**Dependence of the volume per atom of VFeN2Cl2 (P-6m2) on strain along [1-100] under uniaxial stress**

The target is a volume per atom of 15.30 Å³ ± 0.01 Å³ for VFeN2Cl2 (P-6m2). The strain along [1-100] under uniaxial stress is varied, and each setting is evaluated with rev-vdW-DF2 in VASP. Only the settings -2, -1, 0, +1 and +2 % can be used for the runs.

An initial calculation at −2 % resulted in 15.16 Å³. As the result is too low and stretching a crystal usually gives it more volume, the search was moved accordingly. With 0 %, 15.30 Å³ was obtained. The target of 15.30 Å³ is thereby met within the tolerance, and the search was stopped.